Here we have 11 crystals of two elements. We want one whose maximum zone-centre phonon frequency without LO shift is 172 cm⁻¹, give or take 10 cm⁻¹. The runs use PBEsol in VASP 6.6.1, one candidate at a time. We already have the mean nearest-neighbour distance for all candidates from earlier calculations. They are listed below.

| candidate | mean nearest-neighbour distance (Å) |
|---|---|
| CsCl (CsCl type) | 3.525 |
| Be2B (antifluorite) | 1.973 |
| CaSn3 (Cu3Au type) | 3.317 |
| HfPd2 (I4/mmm) | 2.767 |
| Si5Sn (P3m1) | 2.384 |
| PtPb4 (Ccce) | 2.881 |
| Rb2S (P6_3/mmc) | 3.324 |
| WMo (CsCl type) | 2.722 |
| ZnPd (CsCl type) | 2.614 |
| Si3Sb4 (P-43m) | 2.624 |
| Li3Sb (P4/mmm) | 2.931 |

Earlier results for crystals of two elements show a pattern. Those with a larger mean nearest-neighbour distance mostly have a lower maximum zone-centre phonon frequency without LO shift. We use this to choose the next candidate. The search begins with CaSn3, which gives 184 cm⁻¹. The result is too high. A crystal with a larger mean nearest-neighbour distance should help. We choose Rb2S, at 3.324 Å, and get 173 cm⁻¹. With this crystal the search is complete.